The question here is which of 10 crystals of three elements has a maximum atomic spin moment of 4.49 μB, within 0.20 μB. We calculate the maximum atomic spin moment for one candidate at a time with PBE+U in VASP. The table below lists the volume per atom for each candidate, as found in earlier calculations.

| candidate | volume per atom (Å³) |
|---|---|
| GdAlO3 (Pnma) | 10.68 |
| Gd2CuO4 (P2_1/c) | 13.33 |
| Cr2FeO4 (I4_1md) | 11.10 |
| Gd3CoNi (C2/m) | 23.20 |
| MnAs2F12 (I-42d) | 15.32 |
| InFeF6 (P4_2nm) | 14.88 |
| Tl2FeF8 (P2_1/c) | 15.28 |
| V6ReO12 (R-3) | 10.69 |
| NaV2O4 (Pmmn) | 12.74 |
| GdScS3 (Pnma) | 21.78 |

Among crystals of three elements, a larger volume per atom has mostly gone together with a larger maximum atomic spin moment in earlier results, which helps guide the choice here. Starting with Cr2FeO4, we get 3.72 μB. Too low, so the next candidate should have a larger volume per atom. We take NaV2O4 (12.74 Å³) and get 1.84 μB. The result for NaV2O4 went the wrong way, so the volume per atom alone does not decide it. We continue with the search. To bring the value up, we choose a crystal with a larger volume per atom, namely MnAs2F12 (15.32 Å³). The result is 4.70 μB. A linear estimate from the last two results points to a volume per atom of roughly 15.13 Å³. The closest remaining candidate is Tl2FeF8, at 15.28 Å³, which gives 4.40 μB. This crystal meets the target of 4.49 μB within the tolerance, and the search ends.